For TiCrC2 (R-3m), I determine with PBEsol calculations in Quantum ESPRESSO 7.5 the biaxial strain in the (11-20) plane at which the density comes to 5.86 g/cm³ within 0.01 g/cm³. The settings available to me were -1.6, -0.8, 0, +0.8 and +1.6 %, and I have no results in between.

At 0 %, the first calculation yields 5.76 g/cm³.

At this point my result was too low. It is known that stretching a crystal usually lowers its density, so the next setting I chose was -1.6 %, and it yielded 5.89 g/cm³.

The target lies between the results at -1.6 % and 0 %, so I run at -0.8 % next. This gives 5.82 g/cm³.

The search ended without a match. Between the adjacent settings -1.6 % and -0.8 %, the result passes through 5.86 g/cm³, but neither run falls within the tolerance. Of the two, -1.6 % comes closest with 5.89 g/cm³. Interpolating linearly, I estimate that the target corresponds to about -1.26 %.

The table below lists all runs described above, in the order in which I performed them.

| strain (%) | density (g/cm³) |
|---|---|
| 0 | 5.76 |
| -1.6 | 5.89 |
| -0.8 | 5.82 |